Target: a lattice parameter c of 10.6079 Å for W3MoSe12 (P4), within 0.0400 Å. The setting varied is pressure, and each run is carried out with GFN1-xTB in tblite 0.8.0. Calculations can be carried out only at 0, 1, 2 and 4 GPa, so any answer is restricted to these settings.

At 0 GPa, the initial run yields 10.9328 Å. Because pressure usually shortens the lattice parameters and the current value is too high, the workflow selects 1 GPa as the next setting. It returns 10.6077 Å. With this value inside the tolerance, the workflow finishes.